Here there are 15 crystals of space group P3m1, and the goal is the one whose elastic constant C13 comes to 52 GPa, within 5 GPa. Each candidate is calculated separately with PET-MAD-S 1.6, using UPET 0.3.1.

The earlier calculations give us the mean nearest-neighbour distance of every candidate, as the table shows:

```
candidate	mean nearest-neighbour distance (Å)
Si4GeSnC2	2.06
TaW2Mo2C5	2.20
GaIn2Sb3	2.74
Al2GaP3	2.37
ZrTa2SiC4	2.01
Cd5HgTe4Se2	2.75
Ta3MoC2	2.17
Ga2InAsN2	2.10
TaNbMoP3	2.50
YAl4InN6	1.93
ZnHg2Te2S	2.64
AlGa2As2N	2.20
MgSnTeSe	2.73
MgCdHgSe3	2.62
Ga3In3AsP5	2.44
```

Among earlier results for crystals of space group P3m1, those with a larger mean nearest-neighbour distance mostly have a lower elastic constant C13, so that is what guides the choice here. The first candidate is Ga3In3AsP5, with an elastic constant C13 of 35 GPa. The value is too low. The next choice is therefore Al2GaP3, which has a smaller mean nearest-neighbour distance of 2.37 Å, and its result is 38 GPa. Following a straight line through the last two results lands at a mean nearest-neighbour distance near 2.04 Å. Si4GeSnC2, at 2.06 Å, is the nearest remaining match, and it gives 55 GPa. That matches the target of 52 GPa, so this is the crystal the search was after.